Among 10 crystals of space group P4/nmm, I looked for one with a volume per atom of 9.83 Å³ (within 0.30 Å³), calculating candidates one by one with r2SCAN in VASP. The mean atomic mass is already known for all candidates:

| candidate | mean atomic mass (u) |
|---|---|
| ScAlN2 | 25 |
| KLaTiO4 | 41 |
| AlAu | 112 |
| TiHg | 124 |
| BaNaZrBiO6 | 56 |
| CrWO6 | 41 |
| RbMgSb | 77 |
| ScGaN2 | 36 |
| RuWN | 100 |
| NbAlC | 44 |

Earlier results for crystals of space group P4/nmm show that those with a higher mean atomic mass mostly also have a larger volume per atom, and this is used to guide the choice of candidates. The calculation for AlAu, the first candidate, gives 16.74 Å³. Since the result is above the target, I chose a crystal with a lower mean atomic mass, namely RbMgSb (77 u), which gave 34.18 Å³. The result for RbMgSb moved away from the target, against the rule of thumb, so the mean atomic mass is evidently not all that counts. Since the result is above the target, I chose a crystal with a lower mean atomic mass, namely ScAlN2 (25 u), which gave 10.02 Å³. The result agrees with 9.83 Å³, which identifies this crystal as the one sought.